### Search over pressure for a chosen lattice parameter c of Y3CF5 (P-62m)

This search looks for the pressure at which the lattice parameter c of Y3CF5 (P-62m) equals 3.45 Å within 0.01 Å. Each run is a PBEsol calculation in GPAW. The workflow only runs at a fixed set of settings, so I can choose among 0, 2, 4 and 6 GPa and no other values.

Starting at 0 GPa, I get 3.49 Å.
At this point the result was too high. It is known that pressure usually shortens the lattice parameters, so the next run used 2 GPa and gave 3.45 Å.
The search is complete after two runs, as the result falls within the tolerance.